To find out which biaxial strain in the (001) plane gives Mg3ZnO4 (Cmmm) an electronic permittivity of 3.703, within 0.005, we carry out a series of PBEsol calculations in the unnamed code. Calculations are available only at the following settings: -1.2, 0, +1.2 and +2.4 %.

The search opens with a run at +2.4 %, which gives 3.741. Starting at the limit of the range, the first run gave too high a value. The remaining settings all lie on one side of it. Of these, +1.2 % comes next. Its run gives 3.703. With that, the target is met within the tolerance, and the search ends.